The task: find the strain along [0001] under uniaxial stress at which MgZn3O4 (P3m1) has a minimum direct gap of 1.133 eV, to within 0.004 eV. Each run is a PBEsol calculation in GPAW 26.7.0. Keep in mind that runs can be done at -2, -1, 0, +1 and +2 % and nowhere in between.

Start with -2 %: the result is 1.151 eV. The first result, taken at an end of the range, was too high. That leaves settings on one side only, so we go on with -1 %, which yields 1.133 eV. That is close enough to 1.133 eV, so we stop.